Searching among crystals of space group R-3 that contain oxygen for a given minimum direct gap

Which of 10 crystals of space group R-3 that contain oxygen has a minimum direct gap of 3.37 eV, give or take 0.05 eV? To answer this, we calculate the minimum direct gap of one candidate after another, using r2SCAN in VASP. The structures entering these calculations come from an earlier relaxation with PBEsol. We can use the mean atomic mass, which is already known for all candidates, and which the table below lists.

```
candidate  mean atomic mass (u)
LiNbO3                       30
La2ZrZnO6                    53
CaMgGe2O6                    31
MgZrB2O6                     23
Ba2SrWO6                     64
Ba2LaTaO6                    69
MgSnB2O6                     26
NaNbO3                       33
KNbO3                        36
BaNi2P2O8                    34
```

Among crystals of space group R-3 that contain oxygen, earlier results show that the minimum direct gap is mostly smaller when the mean atomic mass is higher, which gives us a sensible order in which to test the candidates.

1. The calculation for MgZrB2O6, our first candidate, yields 4.98 eV.
2. Since we are above the target, the next candidate should have a higher mean atomic mass. We choose Ba2SrWO6, whose mean atomic mass is 64 u, and get 3.37 eV.

That makes this crystal the one sought, and no further candidates need to be checked.